Target: a band gap of 5.30 eV, give or take 0.06 eV. Candidates: 8 crystals of three elements. Method: PBE+U in the unnamed plane-wave code, one crystal per run. Before these calculations, the structures had been relaxed with PBE. The mean atomic mass of every candidate is already known:

| candidate | structure | mean atomic mass (u) |
|---|---|---|
| Be3HgO4 | Amm2 | 36.45 |
| Be3CuO4 | Amm2 | 19.32 |
| HfGeO4 | Cmmm | 52.52 |
| TiGeO4 | Cmmm | 30.75 |
| LiErSe2 | R-3m | 83.04 |
| MgBe3O4 | Amm2 | 14.42 |
| Be3CoO4 | Amm2 | 18.75 |
| Be3CdO4 | Amm2 | 25.43 |

Earlier results for crystals of three elements show that those with a higher mean atomic mass mostly have a smaller band gap. That guides the choice here. First candidate: Be3CuO4. Its band gap comes out at 0.00 eV. The value falls short. A lower mean atomic mass should help, so MgBe3O4, at 14.42 u. It gives 5.27 eV. This crystal meets the condition, and the search ends here.